Our goal is a band gap of 1.72 eV, within 0.05 eV, and the candidates are 9 crystals that contain selenium. Each is calculated separately with PBEsol+D3(BJ) using SIESTA.

We already have the mean atomic mass for all candidates, and it is listed below.

| candidate | structure | mean atomic mass (u) |
|---|---|---|
| ZnCdSe2 | R3m | 84 |
| HgPbTeSe | P6_3mc | 154 |
| Cd3HgSe2S2 | Pmm2 | 95 |
| ZnHgSe2 | P-4m2 | 106 |
| AlCdAsSe | R3m | 73 |
| Ga2TeSe | R3m | 87 |
| Zn2SeS | F-43m | 60 |
| CdCu2SnSe4 | I-4 | 84 |
| Cd8SeS7 | P3m1 | 75 |

Earlier results for crystals that contain selenium show that those with a higher mean atomic mass mostly have a smaller band gap. This trend guides the choice of which candidate to try next.

1. We start with Ga2TeSe, for which the calculation gives 0.18 eV.
2. The result falls short of the target. We therefore choose AlCdAsSe, with its lower mean atomic mass of 73 u, and the calculation gives 1.32 eV.
3. Since the value lies below the target, we turn to a crystal with a lower mean atomic mass, namely Zn2SeS with 60 u, and obtain 1.74 eV.

This is within the tolerance around the target of 1.72 eV, so the crystal sought has been found.